At which thickness of a film with (11-20) faces does the minimum direct gap of BN (wurtzite) reach 4.140 eV, within 0.010 eV? We answer this with LDA calculations in GPAW. Geometries come from an earlier relaxation with PBE. Calculations are available only at 3.8, 6.4, 8.9 and 11.5 Å.

At 3.8 Å, the result is 2.618 eV.

The opening run at an extreme setting came out too low, which leaves settings on one side only. At 8.9 Å, the value is 4.134 eV.

The result lies within tolerance, so the search stops after two runs.